Young's modulus across crystals of space group Pm-3n that contain molybdenum: searching for a target value

To find which of 8 crystals of space group Pm-3n that contain molybdenum has a Young's modulus of 254 GPa within 5 GPa, I calculated the Young's modulus for one candidate at a time with PET-OMat-S in UPET.

The mean nearest-neighbour distance of every candidate is available from previous calculations, listed below.

```
candidate  mean nearest-neighbour distance (Å)
AlMo3                                   2.5533
CoMo3                                   2.5101
PtMo3                                   2.5756
MoGe3                                   2.6015
Mo3Ge                                   2.5506
TiMo3                                   2.5958
Mo3Si                                   2.5243
AgMo3                                   2.5955
```

Looking at earlier results for crystals of space group Pm-3n that contain molybdenum, the ones with a larger mean nearest-neighbour distance mostly show a lower Young's modulus, so the mean nearest-neighbour distance serves as a guide in the choice.

The first candidate is MoGe3, and its Young's modulus comes out at 155 GPa. The result is below the target, so I moved to a crystal with a smaller mean nearest-neighbour distance, namely AlMo3 (2.5533 Å). That gives 252 GPa. So this crystal is the one, found after two runs.